We have 14 films that contain indium and want one with a surface energy of 0.50 J/m², give or take 0.02 J/m². The surface energy is obtained from PET-MAD-S 1.6 calculations in UPET, for one candidate after another. The mean nearest-neighbour distance of each candidate is known from earlier calculations and is listed below.

```
candidate          crystal structure    film  mean nearest-neighbour distance (Å)
InAgSe2(100)                  P4/nmm   3.9 Å                                2.561
InAlSb2(11-20)                  P3m1   6.8 Å                                2.688
InCuF4(100)                     C2/m   6.9 Å                                2.006
KInTe2(101)                   I4/mcm  11.3 Å                                2.962
Ga2In2As3P(11-20)                R3m   6.1 Å                                2.463
AlInP2(110)                    I-42d   8.0 Å                                2.387
In3Sb2P(11-20)                  P3m1   9.1 Å                                2.675
BaIn4(100)                    I4/mmm   9.9 Å                                3.099
InC(0001)                   P6_3/mmc  12.5 Å                                2.226
In5As2P3(010)                     Cm   8.6 Å                                2.548
KInS2(11-20)                    R-3m   7.8 Å                                2.674
Ga3In2As5(100)                 I-4m2   8.2 Å                                2.487
Ga2InSb2P(11-20)                P3m1   8.7 Å                                2.530
In2SbP(11-20)                    R3m   4.4 Å                                2.577
```

In earlier results for films that contain indium, candidates with a larger mean nearest-neighbour distance have mostly had a lower surface energy, which points the search in a useful direction.

1. We calculate AlInP2(110) first and obtain 0.85 J/m².
2. The value exceeds the target, so we turn to a crystal with a larger mean nearest-neighbour distance. For KInTe2(101), at 2.962 Å, the result is 0.36 J/m².
3. The linear estimate from the last two results places the target near a mean nearest-neighbour distance of 2.798 Å. The closest remaining candidate is InAlSb2(11-20), at 2.688 Å, which yields 0.50 J/m².

That matches 0.50 J/m² within the tolerance, so this crystal is the one sought, found after three runs.